Finding the pressure for a target volume per atom in Rh (fcc)

The workflow varies the pressure for Rh (fcc). It stops when the calculated volume per atom is within 0.04 Å³ of 13.18 Å³. All runs use PBEsol in the unnamed plane-wave code. Runs are possible only at the following settings: 0, 5, 10 and 15 GPa.

The search starts at 0 GPa. The result is 13.51 Å³. The value so far is too high. Since pressure lowers the volume per atom, the next setting is taken from the side this points to. That setting is 5 GPa. It gives 13.29 Å³. The last step fell short. The search continues past it, at 15 GPa. The calculation gives 12.91 Å³. The linear estimate through the two latest points is 7.9 GPa. Rounded to an available setting, this is 10 GPa. The calculation there gives 13.09 Å³. Between 5 GPa and 10 GPa there is no further setting to try. The target of 13.18 Å³ falls between their two results, but both miss the tolerance. The best available setting is 10 GPa, which gives 13.09 Å³. A linear estimate puts the target at roughly 7.7 GPa.